Memo: which of the films that contain arsenic meets the wanted minimum direct gap

Out of 14 films that contain arsenic, I want one whose minimum direct gap comes to 2.71 eV within 0.06 eV. The calculations use LDA in Quantum ESPRESSO, and I do them for one candidate at a time. The table below lists the mean nearest-neighbour distance of each candidate from earlier calculations.

```
candidate           crystal structure                    film  mean nearest-neighbour distance (Å)
Al3In2As3P2(11-20)                R3m                   6.1 Å                               2.4239
SbAs(11-20)                       R3m                   6.1 Å                               2.5781
GaInSbAs(11-20)                  P3m1                   4.3 Å                               2.4840
GaIn2As3(100)                   I-4m2                   8.3 Å                               2.5148
Ga3AsP2(100)                    I-4m2                   7.7 Å                               2.3312
Al4As3P(10-10)                      –  14 Å, P at the surface                               2.3778
Al2Ga3As2P3(11-20)                R3m                   3.9 Å                               2.3038
Al4As3N(10-10)                      –  14 Å, N at the surface                               2.2358
B5As2P3(110)                        –  8 Å, As at the surface                               1.9169
LiAsO3(11-20)                     R-3                   7.2 Å                               1.8065
GaInAsN(11-20)                    R3m                   3.7 Å                               2.0227
Sn2AsI(11-20)                    R-3m                   4.2 Å                               2.7864
Al4InSbAs4(010)                  Imm2                   4.1 Å                               2.4296
GaAl3As4(11-20)                   R3m                   8.0 Å                               2.4172
```

Earlier results for films that contain arsenic show that those with a larger mean nearest-neighbour distance mostly have a smaller minimum direct gap. This relation guides the choice among the candidates. The first calculation, for B5As2P3(110), gives a minimum direct gap of 1.29 eV. The value lies below the target, which points to a smaller mean nearest-neighbour distance. The next candidate is LiAsO3(11-20), with 1.8065 Å, and it yields 2.74 eV. That is within tolerance of the target, so this is the crystal the search was for.